**Searching crystals with the spinel structure for a wanted minimum direct gap**

Which of 12 crystals with the spinel structure has a minimum direct gap of 2.2 eV, within 0.2 eV? We calculate the minimum direct gap with HSE06@PBE in GPAW, one candidate at a time. Before these calculations, the structures had been relaxed with PBE. For every candidate, we already know the mean atomic mass:

```
candidate  mean atomic mass (u)
ZnAl2S4                   35.37
CaLu2S4                   74.04
Na2WS4                    51.15
MgGa2O4                   32.54
Al2CdSe4                  68.89
Li2WO4                    37.39
K2WO4                     46.58
Lu2ZnS4                   77.65
ZnGa2O4                   38.40
ZnAl2O4                   26.19
Lu2CdS4                   84.37
ZnIn2O4                   51.29
```

For crystals with the spinel structure, a higher mean atomic mass mostly means a smaller minimum direct gap. We use this to choose the next candidate.

For CaLu2S4, the first candidate, the minimum direct gap is 3.7 eV. This is too high. So the next crystal should have a higher mean atomic mass. We take Lu2CdS4, with mean atomic mass 84.37 u. It gives 2.2 eV. That matches the target. The search stops here.